At which biaxial strain in the (001) plane does the band gap of Ba2TiSnO6 (P4/mmm) reach 3.244 eV, within 0.020 eV? Calculations with r2SCAN in VASP 6.6.1 answer this. The calculations start from structures that had been relaxed beforehand with PBEsol. For this question the available settings are -2.25, -1.5, -0.75 and 0 %. No other values can be computed.

At 0 %, the first run yields 2.995 eV. A result below the target from the first run, made at an extreme setting, leaves only one side of the range to explore. The search therefore moves to -0.75 %, where the value is 3.116 eV.

Drawing a straight line through the two latest points puts the target at roughly -1.54 %. At -1.5 %, the nearest available setting, the result is 3.240 eV. The target, 3.244 eV, is reached within the tolerance, so the search ends.